For Mo (bcc), the uniaxial strain along z was sought at which the pressure equalled 7.4 GPa to within 0.6 GPa. The pressure was calculated with PBE using the unnamed plane-wave code. Only the settings -3, -2.5, -2, -1.5, -0.5, +0.5, +1, +1.5, +2, +2.5 and +3 % were accessible to the calculations.

At −3 %, the initial calculation yielded 8.5 GPa. The current value was too high, and because stretching a crystal lowers the pressure in it, the search turned to the side this implied. At −2 % the result was 5.5 GPa.

A linear estimate from the last two runs placed the target near −2.63 %. The run was made at the closest available setting, −2.5 %, and gave 7.0 GPa. This met the target of 7.4 GPa within the tolerance, and no further runs were made.